## Finding the biaxial strain in the (001) plane that gives ZrHfSiGeO8 (I-4m2) a chosen effective electron mass

At what biaxial strain in the (001) plane does the effective electron mass of ZrHfSiGeO8 (I-4m2) reach 1.869 mₑ, within 0.050 mₑ? Calculations with PBE in Quantum ESPRESSO answer this. Only a limited set of settings is available. It consists of 0, +1.2, +2.4 and +3.6 %.

Run one is at 0 %. It yields 1.599 mₑ. Because the first run sat at the end of the range and came out too low, only one side can be searched. +1.2 % is tried next. It yields 1.844 mₑ. That is close enough to 1.869 mₑ. The search stops after two runs.